This search identifies, among 13 crystals of space group Imma, a crystal whose formation energy equals -2.1764 eV/atom within 0.0800 eV/atom, calculating one candidate at a time (PBE, VASP 6.6.1). From earlier calculations, the candidates have the following volumes per atom:

```
candidate  volume per atom (Å³)
ScInCdO4                   14.0
Y3Fe5Ge                    17.7
SrPbO3                     15.5
ZrVW                       17.6
TiSnO3                     12.3
LuGaSn                     23.2
HfNbC2                     11.8
Zr2SnN4                    13.8
Li2PdP2O7                  13.0
Hf2SnN4                    13.5
AlInCdO4                   12.6
AgAu                       17.8
ZrFePd                     16.2
```

For crystals of space group Imma, earlier results link a larger volume per atom mostly to a higher formation energy. This guides the selection. We start with Li2PdP2O7, whose formation energy comes out as -2.0081 eV/atom. Too high. A smaller volume per atom is needed, so TiSnO3 (volume per atom 12.3 Å³) is calculated, giving -2.2208 eV/atom. This crystal is the one sought, and the search ends.